# Finding the biaxial strain in the (111) plane that gives AlSb (zinc blende) a chosen density

The aim is to find the biaxial strain in the (111) plane at which AlSb (zinc blende) has a density of 3.958 g/cm³, to within 0.010 g/cm³. Each trial setting is calculated with MACE-MPA-0 using MACE 0.3.16. Runs are available at 0, +1.5, +3 and +4.5 % and at no other settings.

A first calculation at 0 % returns 4.128 g/cm³. The value obtained so far is too high. Since stretching a crystal usually lowers its density, the next run uses +3 %, which gives 3.964 g/cm³. The result is close enough to the target of 3.958 g/cm³, and no further runs are needed.